**Matching a desired elastic constant C33 within crystals that contain germanium**

Calculations with SevenNet-0 in SevenNet 0.13.0 were performed for one candidate at a time, in order to identify among 12 crystals that contain germanium one whose elastic constant C33 is 227.3 GPa, within 10.0 GPa. The following table gives the volume per atom of the candidates, taken from earlier calculations.

```
candidate   structure  volume per atom (Å³)
Ge9Pb             R3m                25.786
MgZnGe2O6          R3                10.220
Si4Ge5Pb        I-4m2                24.107
TaCo6Ge6       P6/mmm                13.065
Si4GeC5           R3m                10.834
Ag2HgGeSe4      I-42m                27.719
ZrHfGe2        P4/mmm                20.453
Sr2ZrGeS6       P-3m1                24.179
Co4NiGe         P-6m2                11.287
Zr2GeO6         P-3m1                10.754
PdRuGe         P4/nmm                15.266
Si5GeSn2        P-42m                23.804
```

Among crystals that contain germanium, a larger volume per atom has been found in earlier results to go mostly with a lower elastic constant C33, and the choice of candidates was guided accordingly. The calculation for PdRuGe, taken first, gave 272.6 GPa. A crystal with a larger volume per atom was needed after this high value, and ZrHfGe2, at 20.453 Å³, was calculated, giving 228.1 GPa. This crystal was therefore identified as the one sought, after two runs.